**Which pressure gives the wanted lattice parameter a for Al4O5 (Cmcm)**

The lattice parameter a of Al4O5 (Cmcm) should come to 2.978 Å, within 0.003 Å. The question is which pressure achieves this. Runs with PBEsol in the unnamed code are used to find out. The search is limited to 0, 2.5, 5, 7.5 and 10 GPa. Runs cannot be made at any other setting.

The search starts at 0 GPa. The result is 3.004 Å.

The value so far is too high. It is known that pressure usually shortens the lattice parameters. The next setting is therefore 5 GPa. It gives 2.977 Å. With 2.977 Å at 5 GPa, the target of 2.978 Å is reached. That took two runs.